## Tuning the lattice parameter b of Ta3NbCN3 (Cm) through the pressure

The aim of this part of the work was to locate the pressure for which the lattice parameter b of Ta3NbCN3 (Cm) equals 3.14 Å within a tolerance of 0.01 Å. The calculations were carried out with r2SCAN in VASP. Since runs are possible only at 0, 3, 6 and 12 GPa, the answer is restricted to these values.

The search started from 0 GPa, which gives a value of 3.20 Å. It is known that pressure usually shortens the lattice parameters. As the current result was too high, this pointed to 3 GPa as the next setting, and the run there gave 3.18 Å. The direction of the last step was correct, but its size was insufficient. A run further along, at 12 GPa, gives 3.14 Å. The result is thus within the tolerance, and the search concluded after three runs in total.

For completeness, every run discussed in this section is collected in the following table, arranged in the order in which it was carried out.

| pressure (GPa) | b (Å) |
|---|---|
| 0 | 3.20 |
| 3 | 3.18 |
| 12 | 3.14 |